# Screening crystals of 5 elements by Young's modulus

We look for a crystal among 11 crystals of 5 elements with a Young's modulus of 115.14 GPa, to within 7.00 GPa. Each candidate is calculated separately, using MACE-MPA-0+D3(BJ) in MACE.

Earlier calculations have already provided the formation energy of these candidates. They are listed here.

| candidate | structure | formation energy (eV/atom) |
|---|---|---|
| Al3GaIn4As2P6 | Pm | -0.30 |
| LaScAlBiO6 | R3 | -3.06 |
| Zr3Hf3S2N6O | Cm | -1.88 |
| Al4Ga2Sb3AsP2 | P1 | -0.27 |
| Zn4SiGeSn2O12 | R3 | -1.86 |
| SiGe2PbN4O2 | P1 | -0.66 |
| ZrTiSi2N4O2 | P1 | -1.78 |
| BaSrZrTiO6 | Pmmm | -3.38 |
| In3Sb3Te2SeS6 | Cm | -0.42 |
| CaLiGeHO4 | P2_1 | -2.29 |
| Ga9In3TeSe2S9 | P31m | -0.62 |

The search is guided by a trend seen in earlier results for crystals of 5 elements. Those with a higher formation energy mostly have a lower Young's modulus.

The first candidate is Zn4SiGeSn2O12, and its Young's modulus comes out as 241.69 GPa.

Since the value is too high, we pick Al3GaIn4As2P6, whose formation energy is higher at -0.30 eV/atom. The calculation gives 77.39 GPa.

Fitting a straight line to the last two results places the target at a formation energy of about -0.66 eV/atom. SiGe2PbN4O2, at -0.66 eV/atom, is the closest of those left, and its result is 90.12 GPa.

The target lies above this result, so the search continues with ZrTiSi2N4O2, which has a lower formation energy of -1.78 eV/atom. It yields 114.36 GPa.

This is the crystal the search was looking for.